Which of 14 crystals of two elements has a band gap of 1.82 eV, within 0.07 eV? We calculate the band gap for one candidate at a time, with r2SCAN+D3(BJ)-ATM+SOC in the unnamed code. Each candidate comes with a known mean atomic mass, listed below.

\begin{tabular}{lr}
\hline
candidate & mean atomic mass (u) \\
\hline
SnS2 (CdI2 type) & 60.9 \\
ZnO (zinc blende) & 40.7 \\
CuAu3 (Cmmm) & 163.6 \\
NbGe2 (I4/mmm) & 79.4 \\
ZnSe (zinc blende) & 72.2 \\
MoSe2 (P6\_3/mmc) & 84.6 \\
InTe (rock salt) & 121.2 \\
AlSb (zinc blende) & 74.4 \\
ZnTe (zinc blende) & 96.5 \\
AlSb (wurtzite) & 74.4 \\
Ti2Pd (P4/nmm) & 67.4 \\
GaSb (zinc blende) & 95.7 \\
AlAs (wurtzite) & 51.0 \\
InSe (rock salt) & 96.9 \\
\hline
\end{tabular}

For crystals of two elements, earlier results link the two properties: when the mean atomic mass is higher, the band gap is mostly smaller. We choose candidates with this in mind. The search begins with AlSb (zinc blende), at a band gap of 1.29 eV. We need a higher value, so we move to a lower mean atomic mass. AlAs has 51.0 u and gives 2.03 eV. A straight line through the two latest results points to a mean atomic mass near 57.6 u. The remaining candidate closest to this is SnS2 (60.9 u). The calculation yields 1.82 eV. This is within the tolerance of the target, and the search stops after three runs.